The question is at which share of P replaced by N the bulk modulus of TaNbP2 (C2) reaches 288.4 GPa, within 6.0 GPa. I answered it with PET-OMat-S calculations in UPET. For this I'm restricted to runs at 33.3, 66.7, 83.3 and 100 %.

First I tried 100 %. That gives 331.8 GPa. With the first run placed at one end of the range of settings and its result too high, all remaining candidates lie on a single side. Among them, 66.7 % comes next, and it gives 245.6 GPa.

Linearly, the last two runs point to about 83 %. I used 83.3 %, the nearest available setting, which comes out at 284.8 GPa. That falls inside the tolerance, and the search took three runs in total.